The question for TiO2 (Pbcn) is at which biaxial strain in the (010) plane its mean nearest-neighbour distance reaches 1.9322 Å, within 0.0020 Å. We answer it with Buckingham calculations in LAMMPS. Keep in mind that the calculations can only be done at -2.4, -1.2, 0, +1.2 and +2.4 %.

Our first run is at 0 %. It comes out at 1.9144 Å. So far the result is too low. We know that stretching a crystal usually moves its atoms apart, so that points to +1.2 % as the next setting. It gives 1.9229 Å. From the last two runs, a linear estimate lands at about +2.5 %. The closest setting we can use is +2.4 %. Result: 1.9324 Å. Close enough to the target of 1.9322 Å, so we are done after three runs.